Search over biaxial strain in the (111) plane for a chosen volume per atom of AlSb (zinc blende)

A volume per atom of 32.52 Å³, within 0.10 Å³, is targeted for AlSb (zinc blende) by varying the biaxial strain in the (111) plane. All runs were made in CP2K with PBE. It should be kept in mind that calculations are possible at 0, +1.5, +3 and +4.5 % and at no other settings.

Starting at +1.5 %, the result is 31.11 Å³. The value so far is too low. Since stretching a crystal usually gives it more volume, the next run uses +4.5 %, which gives 32.55 Å³. That lies within the tolerance, and no further runs were needed.